We want to find the share of Mo replaced by W at which NbMo2 (CdI2 type) has a mean nearest-neighbour distance of 2.7666 Å, to within 0.0008 Å. The calculations use PBE in Quantum ESPRESSO. In this set of calculations, runs are possible at 0, 25, 50, 75 and 100 % and nowhere in between.

At 0 %, the first result is 2.7629 Å. We started at the edge of the range and landed too low. From here the search can only go one way, so we try 25 %. This gives 2.7671 Å. This is within the tolerance, and no further runs are needed. Interpolated between the runs, the setting for exactly 2.7666 Å comes out near 22.0 %.